Selecting from crystals that contain gallium by maximum zone-centre phonon frequency without LO shift

Among 10 crystals that contain gallium, which one has a maximum zone-centre phonon frequency without LO shift of 265.41 cm⁻¹, within 5.00 cm⁻¹? To answer this, we calculate the maximum zone-centre phonon frequency without LO shift with PBEsol in GPAW, one candidate after another. Each candidate is listed with its mean atomic mass, which is known beforehand.

| candidate | structure | mean atomic mass (u) |
|---|---|---|
| BaLi2Ga2 | I4/mmm | 58.13 |
| GaIr3 | Cu3Au type | 161.60 |
| GaInSe2 | Pmn2_1 | 85.62 |
| GaInAs2 | R3m | 83.60 |
| GaInTl2Se4 | I-42m | 113.65 |
| CsGaCl3 | cubic perovskite | 61.80 |
| GaBi | zinc blende | 139.35 |
| AlGaS3 | C2/m | 38.58 |
| GaIn2Sb3 | Imm2 | 110.77 |
| Ga2BiAs | P3m1 | 105.84 |

For crystals that contain gallium, earlier results indicate that the mean atomic mass and the maximum zone-centre phonon frequency without LO shift tend to move in opposite directions. This informs which candidate to try.

1. A first calculation, for Ga2BiAs, gives a maximum zone-centre phonon frequency without LO shift of 244.53 cm⁻¹.
2. This is too low. The next candidate should have a lower mean atomic mass. We take GaInSe2, with a mean atomic mass of 85.62 u. It gives 263.81 cm⁻¹.

With this result the target is met. The search ends here.